For TaNbAl12Mo2 (Pmmm), I need the biaxial strain in the (001) plane that brings the volume per atom to 14.54 Å³, within 0.07 Å³. The runs use PBEsol in VASP 6.6.1. Only -3, -1.5, 0, +1.5 and +3 % can be computed, so I stay with those.

First run, at 0 %: 15.24 Å³. Current result: too high. Because stretching a crystal usually gives it more volume, the next setting is -1.5 %. It gives 14.89 Å³. A linear estimate gives about -3.0 %. I take -3 %, the nearest setting, and get 14.54 Å³. That is within the tolerance, so I stop here.